Runs with r2SCAN in VASP are used to find the strain along [010] under uniaxial stress at which Ge3PbO8 (C2/m) reaches a transverse strain of -0.26 %. A deviation of up to 0.06 % is accepted. Calculations are available only at -1.6, -0.8, +0.8 and +1.6 %.

Run 1 is at -1.6 % and gives 0.60 %. A result that is too high calls for a change of setting. The change is chosen because a crystal that is stretched in one direction usually shrinks across it. +0.8 % is taken next. It yields -0.29 %. This is within the tolerance. The search ends here.